A hunt through single layers for a given electron affinity

This search runs through 9 single layers, one LDA calculation in CP2K at a time, until an electron affinity of 3.954 eV, within 0.050 eV, turns up. The following table collects the band gap of each candidate, as known from earlier calculations.

\begin{tabular}{lr}
\hline
candidate & band gap (eV) \\
\hline
Ge8Te5Se3 & 0.72 \\
Ga5InTe6 & 1.50 \\
BAs & 0.74 \\
MgZnCl4 & 4.74 \\
BiI3 & 2.46 \\
GeAsSe & 1.97 \\
LaBiS2O & 0.75 \\
SnSe2 & 0.72 \\
AlB3N4 & 4.45 \\
\hline
\end{tabular}

The search draws on a trend in earlier results for single layers. Those with a larger band gap mostly show a smaller electron affinity.

GeAsSe goes first, with an electron affinity of 3.671 eV. Since the value lies below the target, we choose Ga5InTe6 for its smaller band gap, 1.50 eV. Its result is 3.969 eV. The result meets the target of 3.954 eV, so this crystal is the answer.